# SiC (wurtzite): steering its density with the biaxial strain in the (10-10) plane

We look for the biaxial strain in the (10-10) plane that gives SiC (wurtzite) a density of 3.22 g/cm³, within 0.01 g/cm³, using PBEsol calculations in VASP. The available runs cover -1, -0.5, 0, +0.5 and +1 % and nothing in between.

The search opens at +1 %, where the result is 3.16 g/cm³. So far the result is too low, and stretching a crystal usually lowers its density. That points the search toward 0 %, where the value becomes 3.21 g/cm³. The value meets the target of 3.22 g/cm³ within the tolerance. The search is complete after two runs.